# Tuning the minimum optical phonon frequency of Si2GeSn (P-4m2): a search over biaxial strain in the (001) plane

This entry records a search for the biaxial strain in the (001) plane that brings the minimum optical phonon frequency of Si2GeSn (P-4m2) to 73.51 cm⁻¹, with a tolerance of 0.30 cm⁻¹. Each run uses LDA in Quantum ESPRESSO 7.5. Calculations are available only at -2.4, -1.2, 0, +1.2 and +2.4 %.

The first run, at 0 %, gives 72.87 cm⁻¹. As the result is too low and the direction is not yet known, a further run is made at −2.4 %. This gives 68.97 cm⁻¹. The last step went the wrong way, so the next run is at +2.4 %, on the other side. It gives 77.36 cm⁻¹. With the target between the values found at 0 % and +2.4 %, the next run is made at +1.2 %, giving 73.69 cm⁻¹. The result is within the tolerance, and no further runs are needed. By interpolation, a value of exactly 73.51 cm⁻¹ corresponds to about +0.94 %.